Adjusting the pressure to set the lattice parameter b of ScAlGa2N4 (Pm)

The aim was to find the pressure that brings the lattice parameter b of ScAlGa2N4 (Pm) to 3.232 Å, within a tolerance of 0.002 Å, on the basis of r2SCAN calculations carried out in VASP 6.6.1. Runs can be carried out only at 0, 2, 4 and 6 GPa, with no intermediate settings.

The first run, at 0 GPa, gives 3.244 Å. It is known that pressure usually shortens the lattice parameters. As the value reached so far is too high, the search moves to the side this points to, where 2 GPa gives 3.233 Å. With this result inside the tolerance, the search stops, having taken two runs in total.